We have 8 crystals of space group P4/mmm. We want one with a formation energy of 0.22 eV/atom, give or take 0.04 eV/atom. Each candidate is calculated in turn, using PBEsol in VASP 6.6.1.

Below is the known mean atomic mass of each candidate.

| candidate | mean atomic mass (u) |
|---|---|
| V2FeAu | 88.67 |
| ZrTaNb2N4 | 64.25 |
| TaCu2Rh | 102.74 |
| TaNbMo6 | 106.19 |
| Ta3Al5W2 | 104.54 |
| HfTiC2 | 62.59 |
| CaW2PbS6 | 80.73 |
| NbCu2Pt | 103.77 |

We can use a trend seen in crystals of space group P4/mmm. Those with a higher mean atomic mass mostly have a higher formation energy.

1. Candidate one is NbCu2Pt, with a result of 0.00 eV/atom.
2. With the result below the target, the search moved to TaNbMo6, whose mean atomic mass is higher at 106.19 u, and obtained 0.24 eV/atom.

We have found the crystal we were looking for. The search is over.